The aim is to find, among 12 films that contain oxygen, a crystal with an ionisation energy of 2.019 eV, accepted within 0.200 eV. Each candidate is calculated separately with r2SCAN, using the unnamed code. For each candidate, the mean nearest-neighbour distance is already known from previous calculations and is listed below.

```
candidate        crystal structure                     film  mean nearest-neighbour distance (Å)
Cs2O(11-20)                   R-3m                    4.1 Å                                 2.64
WO3(100)                    P4/ncc                   10.5 Å                                 1.78
MgSiO3(001)                   C2/m                    5.6 Å                                 1.68
AlCuO2(10-10)             P6_3/mmc                    4.9 Å                                 1.83
InGaZnO4(11-20)                R3m                    8.4 Å                                 1.94
Mg2SnO4(100)                  Pbam                   13.0 Å                                 1.99
TiO2(110)                   rutile                   16.2 Å                                 1.89
CoAs2O6(11-20)               P-31m                    4.8 Å                                 1.77
LaTaSi2O8(100)               I-4m2                    3.4 Å                                 1.72
GaInO3(001)                   C2/m                    5.9 Å                                 1.88
NaCoO2(11-20)                 R-3m                    5.8 Å                                 1.96
Ba2Cu2O3(100)                    –  13 Å, Ba at the surface                                 1.98
```

Previous results for films that contain oxygen point to a common trend, in which candidates with a larger mean nearest-neighbour distance mostly have a lower ionisation energy. This trend is used to pick the next candidate.

1. The search begins with CoAs2O6(11-20), which gives 6.994 eV.
2. The result is above the target. The search therefore moves to a crystal with a larger mean nearest-neighbour distance, Cs2O(11-20) (2.64 Å), which gives 1.956 eV.

That meets the target of 2.019 eV within the tolerance, and the search stops after two runs.